### Adjusting the pressure until BN (R3m) has the required c-axis phonon-limited hole mobility at 300 K

Goal: find the pressure at which BN (R3m) has a c-axis phonon-limited hole mobility at 300 K of 41.39 cm²/(V s) (±0.90 cm²/(V s)). All runs used r2SCAN+rVV10 in VASP 6.6.1. Mobilities combine HSE06 bands (VASP) with GGA electron–phonon couplings (Quantum ESPRESSO). Runs are only available at 0, 1.5, 3 and 4.5 GPa.

Starting at 0 GPa: 27.41 cm²/(V s). Since the starting run used an extreme setting and fell short, everything left lies on one side of it. 1.5 GPa is next and gives 33.26 cm²/(V s).

The last two runs, joined by a straight line, put the target near 3.6 GPa. The closest available, 3 GPa, gives 39.00 cm²/(V s). Not far enough yet. Going further, to 4.5 GPa, gives 43.33 cm²/(V s). There is no setting that hits 41.39 cm²/(V s). It falls between the results of the adjacent settings 3 GPa and 4.5 GPa, both outside the tolerance. Closest: 4.5 GPa, with 43.33 cm²/(V s). By linear interpolation the target corresponds to about 3.8 GPa.